Search over pressure for a chosen mean nearest-neighbour distance of CdHgTeS (R3m)

A mean nearest-neighbour distance of 2.587 Å, within 0.002 Å, is targeted for CdHgTeS (R3m) by varying the pressure. All runs were made in the unnamed plane-wave code with PBEsol. Only a fixed set of settings can be used for the runs, namely 0, 0.5, 1 and 1.5 GPa.

A first calculation was made at 0.5 GPa, giving 2.590 Å.

The value so far is too high. Since pressure usually brings the atoms closer together, the next run uses 1.5 GPa, which gives 2.575 Å.

The results at 0.5 GPa and 1.5 GPa bracket the target. A run at 1 GPa, between the two, yields 2.582 Å.

Neither 0.5 GPa nor 1 GPa gives a result within tolerance, although the target of 2.587 Å lies between them and no setting exists in between. The nearer of the two is 0.5 GPa, at 2.590 Å. Interpolating linearly, the target would be reached at about 0.69 GPa.